Among 11 crystals that contain hafnium, a crystal with a band gap of 2.38 eV, within 0.10 eV, was sought. Candidates were calculated one after another using PBEsol in GPAW 26.7.0 with local orbitals. The geometries had been relaxed with a different method, r2SCAN, prior to these calculations. Values of mean atomic mass, available in advance for all candidates, are listed here.

| candidate | structure | mean atomic mass (u) |
|---|---|---|
| Zr2HfTiO8 | Cm | 45 |
| HfSiO4 | I4_1md | 45 |
| Hf3Si2 | P4/mbm | 118 |
| ZrHf5N6 | P-6m2 | 89 |
| HfWC | P3m1 | 125 |
| ZrHfS4 | I-4m2 | 66 |
| Hf2Pt2SeS7 | Cm | 88 |
| HfSi2O6 | C222 | 37 |
| ZrHfSn2O8 | P-1 | 53 |
| Hf3SiO8 | Immm | 58 |
| HfSnO4 | P2_1/c | 60 |

For crystals that contain hafnium, earlier results indicated that band gap mostly fell as mean atomic mass rose, with a higher mean atomic mass giving a smaller band gap. Candidates were chosen accordingly.

Starting with Hf3Si2, the result was 0.00 eV. The value was too low. The search moved to a lower mean atomic mass with ZrHfS4 (66 u), which gave 0.25 eV. Since the last result fell short of the target, HfSi2O6 was tried next, as its mean atomic mass of 37 u was lower. It gave 5.00 eV. A straight line through the last two results gave about 53 u for the mean atomic mass at the target. The candidate left closest to this was ZrHfSn2O8, at 53 u, and it gave 2.43 eV. This crystal met the tolerance, and the search ended with it. In total, four runs were made.